For AlFe2BiO6 (R3), the effective hole mass depends on the biaxial strain in the (0001) plane. Runs with SCAN in VASP find the biaxial strain in the (0001) plane that gives 1.494 mₑ, within 0.007 mₑ. These calculations start from structures relaxed with another method, PBE. The choice of setting is limited to -2.4, -1.6, -0.8 and 0 %.

At 0 %, the first run gives 1.347 mₑ.

The value from the first run is too low. That run used an extreme setting, so only one direction is left. We take −0.8 % next. The result is 1.401 mₑ.

From the last two runs, a straight line puts the target at about −2.18 %. At −2.4 %, the closest setting, the run gives 1.495 mₑ.

This matches 1.494 mₑ within the tolerance. The search stops after three runs.